Target: a lattice parameter b of 5.3434 Å for Si2N2O (Cmc2_1), within 0.0070 Å. Calculations with AM05 in SIESTA 5.4.2 search over pressure. The search is limited to runs at 0, 1.5, 3 and 6 GPa.

The search starts at 0 GPa and gets 5.4874 Å.

Because pressure usually shortens the lattice parameters, a value that is too high points to 1.5 GPa. That setting gives 5.4532 Å.

On a straight line through the last two points, the target lies at about 6.3 GPa. A run at the nearest setting, 6 GPa, gives 5.3394 Å.

The result lies within tolerance, and the search is complete after three runs.